**Searching among crystals of 5 elements for a target electronic permittivity**

We have 13 crystals of 5 elements and want one with an electronic permittivity of 3.928, give or take 0.100. The electronic permittivity is calculated with PBEsol, using VASP, for one crystal at a time. From earlier calculations we already know the band gap of every candidate. These values are collected in the following table.

| candidate | band gap (eV) |
|---|---|
| ScGaInBN4 (P2/m) | 1.336 |
| HfZnGeSnO6 (R3) | 1.890 |
| K2Li2HfTiN4 (I-42m) | 2.063 |
| ZrHfTiSiO8 (Imm2) | 2.215 |
| BaZrHfPbO6 (Pmmm) | 3.401 |
| KLiTaNbO6 (C2) | 3.802 |
| YScTaNbO8 (P2) | 3.709 |
| Cs2LiGaH4F2 (C2/m) | 2.313 |
| SrZrTiPbO6 (F-43m) | 2.493 |
| BaNaNbSnO6 (F-43m) | 3.367 |
| ZrTiSnPbO6 (R3m) | 2.012 |
| SiGeSnCO8 (Imm2) | 2.024 |
| Zn3Al3AsP2S3 (Cm) | 1.695 |

The search is guided by a trend seen in earlier results for crystals of 5 elements, where a larger band gap mostly goes with a lower electronic permittivity. The first candidate is Zn3Al3AsP2S3, and its electronic permittivity comes out as 7.338. To bring the result down, we pick a crystal with a larger band gap, namely YScTaNbO8 at 3.709 eV. The calculation gives 5.068. Since we are above the target, we move to a larger band gap. The candidate is KLiTaNbO6 (3.802 eV), and it gives 3.901. That is within the tolerance, so this crystal is the one we wanted.